Locating, among crystals that contain aluminium, a crystal of given minimum direct gap

Which of 14 crystals that contain aluminium reaches a minimum direct gap of 0.655 eV, within 0.100 eV? To answer this, I computed the minimum direct gap of one candidate at a time with PW91 in Quantum ESPRESSO 7.5. The crystal structures were relaxed beforehand with PBEsol. I list below the mean atomic mass of each candidate, which is known in advance.

```
candidate,structure,mean atomic mass (u)
LaAlAsP,Pmm2,68
ScZnAlO4,R3m,29
BaHfAl2O6,P4/mmm,47
YAlN2,P3m1,36
Al2AsP,R3m,40
AlN,wurtzite,20
Al2GaAs2P,I-4m2,51
Al4BiSbP2,Pmm2,63
Al2GaSbAs2,I-4m2,66
Al2GaAs3,Imm2,58
AlAs,wurtzite,51
YSc3Al3In2N9,P31m,37
Al2Ga2SbAs3,Fmm2,67
AlInAsP,R3m,62
```

I chose candidates using a trend seen in earlier results for crystals that contain aluminium: those with a higher mean atomic mass mostly have a smaller minimum direct gap.

I began with Al2AsP and found a minimum direct gap of 2.147 eV.

That is too high. Moving to a higher mean atomic mass, I calculated Al2GaAs3, whose mean atomic mass is 58 u, and found 1.384 eV.

With the result too high, I selected LaAlAsP, which has a higher mean atomic mass of 68 u. It yielded 0.358 eV.

A linear estimate from the last two results places the target near a mean atomic mass of 65 u. The nearest remaining candidate is Al2GaSbAs2, with 66 u, which gave 0.898 eV.

The result lies above the target, which calls for a higher mean atomic mass. I took Al2Ga2SbAs3, at 67 u, and its calculation gave 0.704 eV.

With this result inside the tolerance, I identified this crystal as the one sought.